We want the pressure at which Al7As2P3N2 (Cm) has a lattice parameter a of 12.03 Å, give or take 0.01 Å. The runs below use PET-MAD-S 1.6+D3(BJ) in UPET. The settings available are 0, 1.5, 3 and 6 GPa. No other values can be run.

At 0 GPa the result is 12.12 Å.

At this point the result is too high. The physics helps here: pressure usually shortens the lattice parameters. So 1.5 GPa is the sensible next step, and it returns 12.07 Å.

A linear estimate from the last two runs says about 2.7 GPa. So the next run is at 3 GPa, the nearest available, giving 12.03 Å.

The result is within the tolerance around the target, which ends the search after three runs.